The task is to find which of 8 crystals that contain sodium has an effective hole mass of 0.6 mₑ, within 0.1 mₑ. The effective hole mass is calculated for one candidate at a time with PBEsol+D3 in SIESTA.

The table below collects the minimum direct gap of all candidates, as obtained in earlier calculations.

| candidate | minimum direct gap (eV) |
|---|---|
| NaH (rock salt) | 4.64 |
| NaCl (rock salt) | 5.16 |
| Na2Te (antifluorite) | 2.21 |
| NaClO3 (P2_1/m) | 4.75 |
| NaLiS2 (P3m1) | 1.09 |
| NaI (rock salt) | 3.95 |
| NaBr (rock salt) | 4.31 |
| Na3BrCl2 (P-3m1) | 4.34 |

In crystals that contain sodium, the effective hole mass is mostly larger when the minimum direct gap is larger, as earlier results show. The search uses this trend to pick candidates.

The search starts with Na3BrCl2, which gives 1.1 mₑ.

The result lies above the target. Next is Na2Te, whose minimum direct gap of 2.21 eV is smaller, and the calculation gives 0.6 mₑ.

With this value inside the tolerance, the crystal is the one sought, and the workflow finishes after two runs.